The question here is which of 13 crystals of space group P-1 that contain oxygen reaches a Debye temperature of 125.5 K, give or take 20.0 K. We calculated the Debye temperature one candidate at a time, using MACE-MPA-0 in MACE. The table below lists the volume per atom of each candidate, taken from earlier calculations.

```
candidate	volume per atom (Å³)
TiSiSn2O8	10.84
Ba2NaCu2AgO4	19.00
MgWH2O5	12.54
LiZnP2HO7	10.76
ZrSi2GeO8	9.58
BaSrCu2O4	15.93
CaCd3C4O12	12.53
Ba3Sn2B6O16	12.98
CsKTl2O2	27.15
Sr5Sb3O12	14.78
HfTiSn2O8	12.13
CaNbVO6	13.58
SiGe2SnO8	9.94
```

Among crystals of space group P-1 that contain oxygen, earlier results show that a lower Debye temperature is mostly found where the volume per atom is larger. This guided our choice.

For Sr5Sb3O12, our first candidate, we get a Debye temperature of 431.7 K. Since this is too high, the next candidate should have a larger volume per atom. We chose Ba2NaCu2AgO4 (19.00 Å³) and got 200.4 K. The result is too high. CsKTl2O2, with a volume per atom of 27.15 Å³, is a candidate with a larger volume per atom, and it gives 134.1 K. Since this is within the tolerance of the target, we can stop here.